### Search of crystals that contain copper for a wanted mean nearest-neighbour distance

Among 12 crystals that contain copper, one with a mean nearest-neighbour distance of 2.066 Å, within 0.030 Å, was to be found. Candidates were calculated one at a time with r2SCAN in VASP 6.6.1. The candidates are listed below together with their mean atomic mass, known from before.

```
candidate,structure,mean atomic mass (u)
NiCuAg2Sn2,Immm,95.90
GaCuTe2,I4/mcm,97.12
Al2CuAg,P-6m2,56.34
LaCu2,P6/mmm,88.67
Cu7Ir,P-6m2,79.63
BaCuO2,Pmma,58.22
Cu5PdSn2,Pmm2,82.70
Cu4GeSnTe6,Cm,100.93
NiCu4PdSn2,Pmm2,82.09
TiCu2AgMo,I4mm,75.76
CaCu2O3,Pmmn,35.86
Sr2CuWO6,I4/m,51.86
```

Earlier results for crystals that contain copper show that those with a higher mean atomic mass mostly have a larger mean nearest-neighbour distance, and this was used to guide the choice of candidates.

The first candidate taken was TiCu2AgMo, and its mean nearest-neighbour distance came out as 2.689 Å. To bring the result down, CaCu2O3 was taken next, as its mean atomic mass of 35.86 u is lower. It gave 1.933 Å. Too low a result was obtained, and the next candidate, Sr2CuWO6, was picked for its higher mean atomic mass of 51.86 u. Its result is 2.071 Å. The tolerance is met, so this is the crystal that was being looked for.